# Exercise: the in-plane stress of Ba2TaBiO6 (R-3) as a function of the biaxial strain in the (10-10) plane

The task in this exercise is to find the biaxial strain in the (10-10) plane that brings the in-plane stress of Ba2TaBiO6 (R-3) to -3.6 GPa, to within 0.3 GPa, using PET-OMat-S as implemented in UPET. Calculations are available only at the following settings: -2, -1, +1 and +2 %.

Starting at +1 %, the calculation yields 1.0 GPa. Recall that more stretching needs more tensile stress. The value so far being too high, the next run takes -1 %, and the result is -1.7 GPa. Drawing a straight line through the last two points gives an estimate of about -2.4 %. We run the nearest setting, -2 %, and get -3.7 GPa. Here the result meets the target within the tolerance, and the search is complete after three runs.

Below, the runs just described are set out in the order they were performed.

| strain (%) | in-plane stress (GPa) |
|---|---|
| 1 | 1.0 |
| -1 | -1.7 |
| -2 | -3.7 |